## How to screen crystals that contain tin for a target mean nearest-neighbour distance

This search goes through 8 crystals that contain tin to find one with a mean nearest-neighbour distance of 2.199 Å, within 0.030 Å. The mean nearest-neighbour distance is calculated with SevenNet-0+D3(BJ) in SevenNet, one candidate at a time.

We already know the mean atomic mass of all candidates. It is listed below.

```
candidate         mean atomic mass (u)
SnC (P6_3mc)                        65
SiGeSn2O8 (Pm)                      39
HfSiSn2O8 (Immm)                    48
HfSnCl8 (P2)                        58
GeSnO4 (P2_1/c)                     43
Sn2SeS3 (Pmc2_1)                    69
SiGe2SnO8 (Imm2)                    35
Sn2SeS3 (P3m1)                      69
```

Since earlier results for crystals that contain tin show that a higher mean atomic mass mostly comes with a larger mean nearest-neighbour distance, the mean atomic mass gives us a hint about where to look. We begin with SiGe2SnO8. Its calculated mean nearest-neighbour distance is 1.856 Å. Because the result is too low, we choose HfSiSn2O8, whose mean atomic mass of 48 u is higher. Its result is 1.915 Å. That falls short, so the next candidate is SnC, with a higher mean atomic mass of 65 u. Its result is 2.188 Å. This is the crystal we were looking for, so the search is finished.